The aim is to identify which of 10 crystals that contain germanium has a mean nearest-neighbour distance of 2.8920 Å, within 0.0100 Å. The mean nearest-neighbour distance is calculated for one candidate at a time, using rev-vdW-DF2 in VASP. The table below gives the known mean atomic mass of every candidate.

| candidate | mean atomic mass (u) |
|---|---|
| ScGeSbSe4 (R3m) | 79.3 |
| GeTe (zinc blende) | 100.1 |
| GeC (WC type) | 42.3 |
| In2Ge2Te5 (P-3m1) | 112.5 |
| Ge2Sb2Te4S (R3m) | 103.5 |
| CdGe2SnTe5 (P3m1) | 112.7 |
| Ge7SnSe8 (Cm) | 78.7 |
| GaGeSbTe4 (R3m) | 110.6 |
| InGeSbTe4 (R3m) | 117.1 |
| Ge7SnTe2Se5S (Pm) | 81.8 |

For crystals that contain germanium, previous results indicate that the mean nearest-neighbour distance is mostly larger where the mean atomic mass is higher. The next candidate is chosen on this basis.

The search begins with InGeSbTe4. Its mean nearest-neighbour distance is calculated to be 2.9757 Å.

Being above the target, this result points to a crystal with a lower mean atomic mass. In2Ge2Te5, whose mean atomic mass is 112.5 u, gives 2.9363 Å.

On a linear estimate from the last two results, the target corresponds to a mean atomic mass of about 107.3 u. The candidate nearest to this is GaGeSbTe4, at 110.6 u, and the calculation gives 2.9218 Å.

Since the result exceeds the target, the next candidate should have a lower mean atomic mass. Ge2Sb2Te4S, at 103.5 u, is selected and yields 2.8866 Å.

The value agrees with the target of 2.8920 Å within the tolerance, so this crystal is the one being looked for.